## Screening crystals of space group Fd-3m for a given value of maximum zone-centre phonon frequency without LO shift

Among 11 crystals of space group Fd-3m, the aim is to find a crystal with a maximum zone-centre phonon frequency without LO shift of 399 cm⁻¹, within 20 cm⁻¹. The calculations use SevenNet-0 in SevenNet and treat one candidate at a time. Each candidate's mean atomic mass is known beforehand and is shown in the following table.

```
candidate  mean atomic mass (u)
Sc2Zr2O7                     35
Y2Si2O7                      31
Ti2Sb2O7                     41
WS2                          83
V2C                          38
LiTe2O6                      40
MgMnSe2                      59
Si3Sb4                       82
Lu2Hf2O7                     74
Os2Sb2O7                     67
CsMo2Se6                     89
```

Since earlier results for crystals of space group Fd-3m show that those with a higher mean atomic mass mostly have a lower maximum zone-centre phonon frequency without LO shift, the mean atomic mass of each candidate offered a guide to where its maximum zone-centre phonon frequency without LO shift would lie. The search starts with CsMo2Se6, which gives a maximum zone-centre phonon frequency without LO shift of 201 cm⁻¹. With the value too low, a candidate with a lower mean atomic mass follows. Lu2Hf2O7, whose mean atomic mass is 74 u, gives 802 cm⁻¹. A straight line through the last two results puts the target at a mean atomic mass of about 84 u. Of the candidates left, WS2 comes nearest (83 u), and it gives 409 cm⁻¹. This matches the target of 399 cm⁻¹, so the search stops with this crystal.